We used SIESTA 5.4.2 with PBE+D3 to work out which biaxial strain in the (10-10) plane gave ZnHg4S5 (R3m) a volume per atom of 24.32 Å³, allowing 0.02 Å³ either way. Only the settings -2.4, -1.6, -0.8 and 0 % are admissible for the calculations.

The first run, at -1.6 %, gave 24.45 Å³.

At this point the value was too high. We knew that stretching a crystal usually gives it more volume, so we moved to -2.4 %, which gave 24.33 Å³. This result was close enough to the target of 24.32 Å³, and the search ended after two runs.